Among 11 crystals that contain nitrogen, which one has a density of 5.736 g/cm³ (within 0.200 g/cm³)? We compute candidates singly with PBE in Quantum ESPRESSO 7.5. We start from the known mean atomic mass of all candidates:

| candidate | mean atomic mass (u) |
|---|---|
| Ti2Nb3CrN6 (Cm) | 43 |
| ZrSi3Ge2N8 (C2/m) | 31 |
| Sn3N4 (P6_3/m) | 59 |
| CoNi3N (R3m) | 50 |
| ZrRuMo4N6 (P3m1) | 55 |
| HfCrN2 (P-6) | 65 |
| TaNb3N4 (Cmmm) | 64 |
| Sc3Al2N5 (C2/m) | 26 |
| YSc5N6 (C2/m) | 33 |
| ScAlInN3 (I4mm) | 38 |
| Zr3Hf3WN7 (I4mm) | 78 |

To choose candidates, we use a trend from earlier results: among crystals that contain nitrogen, a higher mean atomic mass mostly comes with a higher density.

1. We start with HfCrN2, which gives 9.740 g/cm³.
2. Too high, so we turn to a lower mean atomic mass and pick ScAlInN3 (38 u). The result is 5.664 g/cm³.

The result satisfies the target 5.736 g/cm³, so the search ends here. It takes two runs.